The target is an elastic constant C11 of 108.34 GPa, within 8.00 GPa, and the candidates are 13 crystals of space group P3m1 that contain tin. Calculations with SevenNet-l3i5 in SevenNet are run for one candidate after another. The table below lists the mean nearest-neighbour distance of each candidate, taken from earlier calculations.

```
candidate   mean nearest-neighbour distance (Å)
SiSnPbC                                   2.225
SiSn                                      2.575
Si2Sn3C3                                  2.072
TaGeSnC                                   2.241
SiGe3Sn2                                  2.554
ZnCdNiSn                                  2.559
ZnSnTeSe                                  2.687
Cu9AuSn2                                  2.598
Si4SnC5                                   1.912
Co2Ni2GeSn                                2.430
InCuSn                                    2.761
HfSi5SnC5                                 1.971
InAuPdSn                                  2.796
```

In earlier results for crystals of space group P3m1 that contain tin, the elastic constant C11 mostly falls as the mean nearest-neighbour distance rises, so that a larger mean nearest-neighbour distance goes with a lower elastic constant C11. The candidates are chosen accordingly.

1. The first candidate is HfSi5SnC5, with a calculated elastic constant C11 of 264.04 GPa.
2. The last result exceeds the target, so Co2Ni2GeSn is calculated next, with a larger mean nearest-neighbour distance of 2.430 Å. It gives 252.15 GPa.
3. Since the value is too high, a candidate with a larger mean nearest-neighbour distance is chosen next. This is InAuPdSn, whose mean nearest-neighbour distance is 2.796 Å, and its result is 93.44 GPa.
4. By a straight line through the two latest results, the target lies near a mean nearest-neighbour distance of 2.762 Å. So next is InCuSn, at 2.761 Å: 54.67 GPa.
5. With InCuSn, the result moved away from the target instead of toward it. The mean nearest-neighbour distance is a useful guide but not a complete one, and the search continues. Since the value is too low, a candidate with a smaller mean nearest-neighbour distance is chosen next. This is Cu9AuSn2, whose mean nearest-neighbour distance is 2.598 Å, and its result is 113.69 GPa.

The search is complete after five runs, because this crystal matches the target within the tolerance.